This part of the data set looks for a crystal among 10 crystals of space group P4/mmm whose elastic constant C13 is 126 GPa, to within 2 GPa. Candidates are calculated one after the other with PET-OMat-S in UPET. The table below shows the volume per atom of every candidate, as known from earlier calculations.

\begin{tabular}{lr}
\hline
candidate & volume per atom (Å³) \\
\hline
NbMoN2 & 10.61 \\
Ti2Al9W & 15.64 \\
Al9Ni2Pt & 14.35 \\
Al3Co2Ir & 12.35 \\
Al4CoNi2Ag & 13.01 \\
FeCoNi5Pt & 11.58 \\
FeNiSi4 & 13.02 \\
ZnAl3Pd12 & 14.89 \\
YScN2 & 13.23 \\
Al3Ni2Rh & 12.56 \\
\hline
\end{tabular}

The choice of candidates followed a trend seen in earlier results for crystals of space group P4/mmm, where a larger volume per atom mostly comes with a lower elastic constant C13. For NbMoN2, the first crystal tried, the result is 167 GPa. To bring the value down, the search turns to Al3Ni2Rh, which has a larger volume per atom of 12.56 Å³. Its result is 143 GPa. The last two results, joined by a straight line, point to a volume per atom of about 13.94 Å³. Since Al9Ni2Pt comes nearest among those left, with 14.35 Å³, it is calculated next and gives 81 GPa. A linear estimate from the last two results suggests a volume per atom of about 13.05 Å³. Among the crystals not yet calculated, FeNiSi4 is the closest, at 13.02 Å³, and its result is 126 GPa. With this the search ended, since this crystal meets the target of 126 GPa, after four runs in total.